I searched for the strain along [1-100] under uniaxial stress that gives Nb3Te4 (P6_3/m) a volume per atom of 26.36 Å³, accepting a deviation of 0.02 Å³. All runs used SevenNet-0 with SevenNet 0.13.0. Runs are possible at -3, -2, -1 and 0 % and at no other settings.

At 0 %, the calculation gives 26.46 Å³. Because stretching a crystal usually gives it more volume, and the current value is too high, the appropriate next step is -2 %. The run there gives 26.25 Å³. Drawing a straight line through the two most recent points puts the target near -1.0 %, so the next run is at -1 %, the closest setting available, and it yields 26.35 Å³. The result is within the tolerance, which ends the search after three runs.